Screening crystals that contain silicon for a target band gap

Using SIESTA with optB88-vdW, candidates from 8 crystals that contain silicon are calculated one by one until one has a band gap of 3.593 eV within 0.100 eV. Structures used here were relaxed beforehand with PBEsol. For guidance, the known mean atomic mass of each candidate appears in the following table.

| candidate | mean atomic mass (u) |
|---|---|
| TiSiN (I4_1md) | 30 |
| CoPtSi (P6_3/mmc) | 94 |
| ZnSiN2 (R3m) | 30 |
| CaLi2SiO4 (P3_121) | 18 |
| SiGeO4 (Cmmm) | 27 |
| Si2GeN4 (P2_1/m) | 26 |
| CoPtSiGe (Pmc2_1) | 89 |
| LaYSi (I4/mmm) | 85 |

Earlier results for crystals that contain silicon show that those with a higher mean atomic mass mostly have a smaller band gap. This guides the choice.

Starting with LaYSi gives 0.000 eV. With the value too low, Si2GeN4 is tried next for its lower mean atomic mass of 26 u. Result: 3.625 eV. The search ends here, after two runs: this crystal meets the target, 3.593 eV.